The task is to find the shear strain between [0001] and [1-100] at which Ti (hcp) has a mean nearest-neighbour distance of 2.8253 Å, within 0.0040 Å. I use revPBE calculations in SIESTA for it. I can run the calculations at 0, +1.8, +3.6 and +5.4 % and at no other settings.

At 0 %, the first run comes out at 2.8956 Å. The first run was made at an extreme of the available settings, and the value obtained was too high. Only the settings on one side therefore remain, and +3.6 % is taken next. It gives 2.8479 Å. From the last two runs, a linear estimate gives about +5.3 %. The nearest available setting is +5.4 %, and there I get 2.8228 Å. This lies within the tolerance, so I stop the search.